### Finding the share of Pt replaced by Co at which FeNiPt2 (Pmm2) reaches a target net spin moment per atom

Calculations with PBEsol in GPAW are used to find the share of Pt replaced by Co at which the net spin moment per atom of FeNiPt2 (Pmm2) equals 1.06 μB to within 0.02 μB. Within this work, runs are possible at 0, 25, 50, 75 and 100 % and at no other settings.

At 100 %, the first run yields 1.55 μB. A value that is too high at an end of the range leaves just one direction to go. So the search moves to 50 %. This run gives 1.32 μB.

Since the last step did not go far enough, 0 % comes next, giving 1.07 μB. With this value inside the tolerance, the search is complete after three runs.